For Al5AsP4 (I-4), the mean nearest-neighbour distance should be 2.3843 Å, within 0.0006 Å. Which strain along [001] under uniaxial stress gives this? r2SCAN calculations in GPAW 26.7.0 are used to find out. Runs are possible only at -2.4, -1.2, 0, +1.2 and +2.4 %.

Start at -2.4 %. The result is 2.3758 Å.
The current value is too low. Physics tells us that stretching a crystal usually moves its atoms apart. This points to 0 %, which gives 2.3812 Å.
Draw a straight line through the last two results. It meets the target near +1.4 %. So the next run is at +1.2 %, which gives 2.3844 Å.
This is within the tolerance of the target value. We stop here after three runs.